Among films that contain lead, a crystal with the wanted electron affinity

One candidate at a time, LDA calculations in SIESTA give the electron affinity of 8 films that contain lead, with the aim of reaching 4.302 eV within 0.040 eV. The crystal structures had been relaxed with r2SCAN before these calculations.

Earlier calculations provide the band gap for every candidate, as listed in the table.

<table>
<tr><th>candidate</th><th>crystal structure</th><th>film</th><th>band gap (eV)</th></tr>
<tr><td>Pb4TeSeS2(100)</td><td>C2/m</td><td>14.0 Å</td><td>1.188</td></tr>
<tr><td>SnPb4S5(010)</td><td>Immm</td><td>8.7 Å</td><td>0.736</td></tr>
<tr><td>Pb2TeS(11-20)</td><td>R-3m</td><td>8.9 Å</td><td>1.081</td></tr>
<tr><td>SnPb4TeS4(11-20)</td><td>R3m</td><td>4.2 Å</td><td>1.303</td></tr>
<tr><td>Cd2Pb3Se5(010)</td><td>C2/m</td><td>6.0 Å</td><td>1.145</td></tr>
<tr><td>Pb2TeSe(110)</td><td>P4mm</td><td>9.5 Å</td><td>0.616</td></tr>
<tr><td>MgPb3S4(10-10)</td><td>R-3m</td><td>5.8 Å</td><td>0.263</td></tr>
<tr><td>PbClF(11-20)</td><td>P6_3/mmc</td><td>4.3 Å</td><td>3.885</td></tr>
</table>

Since earlier results for films that contain lead show that those with a larger band gap mostly have a smaller electron affinity, the band gap of each candidate offered a guide to where its electron affinity would lie.

The first candidate is SnPb4TeS4(11-20), and its electron affinity comes out as 3.378 eV. This is below the target, and Pb2TeSe(110) is chosen next for its smaller band gap of 0.616 eV. It yields 4.280 eV. The crystal therefore meets the condition, and no further candidates need to be checked.